At which pressure does the Fermi velocity of Ga2TeS (P4/mmm) reach 9.26 ×10⁵ m/s, within 0.01 ×10⁵ m/s? This is determined by calculations with LDA in CP2K 2026.2. No settings other than 0, 1, 2, 3 and 4 GPa were considered in the calculations.

A first run is made at 0 GPa. It gives 9.16 ×10⁵ m/s. The extreme setting used first gave too low a value. Consequently, only the settings on one side were left to be tried, and the run with 2 GPa followed, yielding 9.26 ×10⁵ m/s. The deviation from the target is within the tolerance. The search was therefore closed.